Task: among 12 crystals of space group P3m1 that contain antimony, identify one whose maximum zone-centre phonon frequency without LO shift is 331.3 cm⁻¹ to within 10.0 cm⁻¹. The maximum zone-centre phonon frequency without LO shift is obtained with LDA calculations in CP2K 2026.2, one crystal at a time. The following table lists the bulk modulus for each candidate, taken from earlier calculations.

```
candidate   bulk modulus (GPa)
Al2GaSbAs2                  66
Al2GaSb3                    56
Al4Sb3As                    60
Zn2SbI                      35
Bi2SbS3                     49
Al3SbAs2                    67
InSbAsN                     76
AlGa2Sb2As                  60
Ga3SbAsP                    69
Bi2SbTe3                    44
Bi2SbSe3                    48
GaBSbP                      96
```

For crystals of space group P3m1 that contain antimony, earlier results show the maximum zone-centre phonon frequency without LO shift is mostly higher where the bulk modulus is higher. That points the way.

1. First, Zn2SbI: 225.1 cm⁻¹.
2. The result is too low, so a crystal with a higher bulk modulus comes next: Bi2SbSe3, with a bulk modulus of 48 GPa. It gives 186.6 cm⁻¹.
3. For Bi2SbSe3 the value moved the wrong way, so the bulk modulus is clearly not the only factor. The search carries on. Since the value falls short of the target, we choose a higher bulk modulus: Al3SbAs2 (67 GPa), which gives 375.2 cm⁻¹.
4. Too high, so Al4Sb3As is tried next, with its lower bulk modulus of 60 GPa. Result: 360.2 cm⁻¹.
5. A straight line through the last two results puts the target at a bulk modulus of about 47 GPa. Of those left, Bi2SbS3 is nearest (49 GPa) and gives 255.3 cm⁻¹.
6. The linear estimate for the bulk modulus is about 57 GPa. The nearest candidate left is Al2GaSb3 (56 GPa), giving 330.9 cm⁻¹.

This crystal therefore meets the requirement, which ends the search.